At which biaxial strain in the (100) plane does the strain normal to the plane of SiGe2C (P-4m2) come to 1.057 %, within 0.100 %? The search answers this with PET-MAD-S 1.6 calculations in UPET 0.3.1. Calculations are available only at -2, -1, +1 and +2 %.

The search starts at -2 %. The result is 1.366 %. A result that is too high calls for a change of setting. The change is chosen because a crystal that is stretched in a plane usually gets thinner across it. +1 % is taken next. It yields -0.692 %.

The runs at -2 % and +1 % lie on either side of the target. A run at -1 % follows. Its result is 0.642 %. -2 % and -1 % are neighbouring settings. The target of 1.057 % lies between their results. Neither result is within the tolerance. The closer one is -2 %, with 1.366 %. A straight line between the two results reaches the target at about -1.6 %.